Using VASP at the HSE03 level, I search 14 crystals with the wurtzite structure for a band gap of 6.2 eV, with a tolerance of 0.2 eV, calculating one candidate at a time. For the crystal structures, I relied on a prior relaxation performed with PBEsol.

Below, the candidates are listed with their mean atomic mass, which is already known.

| candidate | mean atomic mass (u) |
|---|---|
| InAs | 94.87 |
| GaN | 41.87 |
| CdS | 72.23 |
| HgTe | 164.09 |
| ZnTe | 96.49 |
| InSb | 118.29 |
| LiI | 66.92 |
| AlAs | 50.95 |
| CuH | 32.28 |
| SiC | 20.05 |
| MgSe | 51.64 |
| CdSe | 95.69 |
| ZnS | 48.72 |
| BN | 12.41 |

Among crystals with the wurtzite structure, a higher mean atomic mass has mostly gone with a smaller band gap in earlier results, and I rely on this to choose among the candidates.

InSb is calculated first and gives 0.3 eV. Too low. A crystal with a lower mean atomic mass comes next, namely SiC at 20.05 u, which gives 3.0 eV. The result falls short of the target. I therefore choose BN, whose mean atomic mass is lower at 12.41 u, and obtain 6.3 eV. The calculation for BN gives 6.3 eV and thus meets the target. In total, I needed three runs.